Setting the density of InFe2Co4Si (R-3m) through the biaxial strain in the (0001) plane

Which biaxial strain in the (0001) plane brings the density of InFe2Co4Si (R-3m) to 8.26 g/cm³? We accept anything within 0.02 g/cm³. To find out, we run MACE-MPA-0 in MACE 0.3.16. There are runs at 0, +1, +2 and +3 %. Those are the only settings we can use.

At 0 %, the first run gives 8.35 g/cm³. The value came out too high. What we know is that stretching a crystal usually lowers its density. So +2 % is the sensible next step. It gives 8.14 g/cm³.

Draw a straight line through the last two runs. It hits the target at about +0.9 %. The nearest setting we can use is +1 %, and it gives 8.25 g/cm³. This meets the target 8.26 g/cm³ within the tolerance. No more runs are needed.